The aim of this search is to find the share of F replaced by Cl at which the electronic permittivity of Cs2PtF6 (Fm-3m) reaches 3.022, within 0.050. The question is answered with PBEsol calculations in the unnamed code. For this question, the available settings are 0, 16.7, 50, 83.3 and 100 %. Runs at any setting in between cannot be made.

The first calculation, at 50 %, gives 2.789.
The value lies below the target. Since one run alone does not indicate the direction to take, a second calculation is done at 16.7 %, which gives 2.508.
A linear estimate from the last two points puts the target at roughly 78 %. The next run is therefore made at 83.3 %, the nearest available setting, and gives 3.055.
This result lies close enough to the target, so no further runs are needed.